The question was which strain along [001] under uniaxial stress brings the transverse strain of Si2GeSn3N8 (Pm) to -0.7 %, give or take 0.1 %. I answered it with PBE runs in VASP. Keep in mind that the settings are limited to -2, -1, +1 and +2 %.

First I tried -1 %. The result was 0.4 %.

We are too high at this point. It is known that a crystal that is stretched in one direction usually shrinks across it. That points to +1 %, which gives -0.4 %.

A straight line through the last two runs reaches the target at about +1.7 %. The nearest available setting is +2 %. It gave -0.7 %.

This lies within the tolerance of the target. The search took three runs.